### Matching the density of states near the Fermi level of VNi2 (Immm) to a goal through the thickness of a film with (001) faces

We want to find the thickness of a film with (001) faces at which VNi2 (Immm) has a density of states near the Fermi level of 1.174 states/eV per atom, give or take 0.050 states/eV per atom. To find it, we run LDA calculations in Quantum ESPRESSO. The available settings are limited to 3.7, 7.4, 11.1 and 14.8 Å.

At 7.4 Å, the first calculation yields 1.381 states/eV per atom. Too high so far. To see which way the value moves, we make a second run at 14.8 Å, which gives 1.042 states/eV per atom.

Between 7.4 Å and 14.8 Å the value passes the target. Trying 11.1 Å, inside that range, we get 1.157 states/eV per atom. The search is complete after three runs. The setting 11.1 Å gives 1.157 states/eV per atom, which meets the target of 1.174 states/eV per atom.